Searching crystals of space group Fm-3m for a wanted volume per atom

We looked for a crystal with a volume per atom of 142.2 Å³, give or take 0.4 Å³, among 12 crystals of space group Fm-3m. Candidates were calculated one by one with PBE in VASP.

The table below gives the known mean atomic mass of each candidate.

| candidate | mean atomic mass (u) |
|---|---|
| RuSi6 | 38.5 |
| Cs | 132.9 |
| Si3B | 23.8 |
| Be3S | 14.8 |
| Si3Ge | 39.2 |
| Rb2TlNiF6 | 54.8 |
| Sc3W | 79.7 |
| Mg2ZrH6 | 16.2 |
| AlH7 | 4.3 |
| NiSi3 | 35.7 |
| AgSi3 | 48.0 |
| ZnSe7 | 77.3 |

Among crystals of space group Fm-3m, a higher mean atomic mass has mostly gone with a larger volume per atom in earlier results, and the search uses that as a guide.

The first candidate is RuSi6, with a volume per atom of 14.8 Å³. The result is below the target, so the next candidate should have a higher mean atomic mass. Cs, with 132.9 u, comes out at 142.3 Å³. That fits, so the search stops with this crystal.